Finding the strain along [010] under uniaxial stress that gives Al6Sb2As3P (Pmm2) the mean nearest-neighbour distance we want

Our goal here is a mean nearest-neighbour distance of 2.485 Å for Al6Sb2As3P (Pmm2), within 0.001 Å. We vary the strain along [010] under uniaxial stress and calculate each setting with MACE-MPA-0+D3(BJ) in MACE. The settings we can actually compute are -2.4, -1.2, 0, +1.2 and +2.4 %, and that is the full list.

We begin with 0 %, which gives 2.481 Å. Right now we are too low. Here the physics helps: stretching a crystal usually moves its atoms apart. That points us to +1.2 %, which gives 2.485 Å. That is within the tolerance, so we stop here after two runs.